## Search over biaxial strain in the (100) plane for the mean nearest-neighbour distance of NiSi (Pnma)

Target: mean nearest-neighbour distance of 2.2921 Å for NiSi (Pnma), within 0.0007 Å. Setting to vary: biaxial strain in the (100) plane. Calculations with PBE in VASP. We can compute at -1.2, 0, +1.2 and +2.4 % and at no other settings.

First run at -1.2 %: 2.2846 Å.

Value too low at this point. Stretching a crystal usually moves its atoms apart, so we try +1.2 % next. The run gives 2.2925 Å. This meets the target of 2.2921 Å. Done after two runs.